**Finding the shear strain between [11-20] and [0001] at which SiC (P3m1) reaches a target minimum direct gap**

The aim is to find the shear strain between [11-20] and [0001] at which SiC (P3m1) has a minimum direct gap of 4.842 eV, to within 0.004 eV. I use SCAN0 in VASP. All calculations start from structures relaxed with HSE06. Available settings: 0, +0.75, +1.5 and +2.25 %. Calculations at other settings are not possible.

At 0 %, the result is 4.923 eV.

My first run used the setting at one end of the range, and its result came out too high. That leaves only settings on one side, so I ran +0.75 % next, which gives 4.898 eV.

A straight line through the last two runs reaches the target at about +2.43 %. The nearest available setting is +2.25 %, which gives 4.842 eV.

This result lies within the tolerance of the target, and I stop after three runs.